**Picking one of the crystals of space group I4/mcm by its longitudinal speed of sound**

In this exercise we look among 13 crystals of space group I4/mcm for one with a longitudinal speed of sound of 5.123 km/s, within 0.200 km/s. The longitudinal speed of sound is calculated for one candidate at a time with PET-OMAD-S in UPET.

For every candidate the mean nearest-neighbour distance is known from earlier calculations, and the table below summarises these values.

| candidate | mean nearest-neighbour distance (Å) |
|---|---|
| Mn2B | 2.1050 |
| Ni2B | 2.1081 |
| KAuF4 | 2.0601 |
| HfV4Si3 | 2.4524 |
| Ta2Be | 2.5075 |
| KInTe2 | 3.0279 |
| Ba5Ge3H | 2.8139 |
| KHF2 | 1.5456 |
| Mg5Ge3H | 2.3333 |
| Sr5Ge3H | 2.6820 |
| InTlTe2 | 3.0081 |
| InAgI2 | 3.0032 |
| K4PbTe3 | 3.2532 |

Among crystals of space group I4/mcm, earlier results show that the longitudinal speed of sound is mostly lower when the mean nearest-neighbour distance is larger, which gives us a sensible order in which to test the candidates.

The first candidate is Sr5Ge3H, and the calculation gives 3.715 km/s. Since we are below the target, the next candidate should have a smaller mean nearest-neighbour distance. We choose Mg5Ge3H, whose mean nearest-neighbour distance is 2.3333 Å, and get 5.143 km/s. That makes this crystal the one sought, and no further candidates need to be checked.